Goal: find the strain along [001] under uniaxial stress at which the transverse strain of B2PN (Cm) reaches 0.589 %, within 0.060 %. Calculated with r2SCAN+rVV10 in VASP 6.6.1. The available settings are -2.4, -1.2, +1.2 and +2.4 %. Nothing in between can be run.

First calculation at +2.4 % gives -0.542 %. So far the value is too low. We know that a crystal that is stretched in one direction usually shrinks across it. That points to -1.2 %, which gives 0.289 %. By a straight line through the last two points, the target lies at about -2.5 %. The run at -2.4 %, the closest setting available, gives 0.581 %. The result is within the tolerance. The search is finished after three runs.